Worked exercise: from a list of 12 films with (010) faces that contain oxygen, identify one with an ionisation energy of 7.64 eV, give or take 0.20 eV. The calculations use PBEsol in CP2K and are done one by one. The following table lists the band gap of the candidates, as found in earlier calculations.

```
candidate     crystal structure    film  band gap (eV)
TiO2(010)                  Pnma   7.5 Å            3.3
CdPbO2(010)              P2_1/m   6.0 Å            1.9
KAgO2(010)               P2_1/c   3.7 Å            1.3
HfSiO4(010)                Cmmm   6.5 Å            2.1
LaTaO4(010)                P2/c  11.3 Å            4.0
Sr2PdO3(010)               Immm   4.0 Å            0.6
HfWN2O2(010)                 Pc  10.1 Å            2.1
ZnCdO2(010)              Pmc2_1   6.0 Å            1.0
Ta2O5(010)                 Cmmm  19.7 Å            1.0
AlHO2(010)                 Pnma   4.3 Å            3.8
GeSnO4(010)                Cmmm   6.6 Å            1.0
ZrHfO4(010)                  Pc  10.1 Å            3.5
```

In earlier results for films with (010) faces that contain oxygen, those with a larger band gap have mostly had a higher ionisation energy, so we choose candidates with this in mind. Starting with Ta2O5(010), the calculation gives 5.63 eV. The result is below the target. The next candidate should have a larger band gap, and HfSiO4(010), at 2.1 eV, gives 7.61 eV. With this result we have found the crystal sought, and the search ends.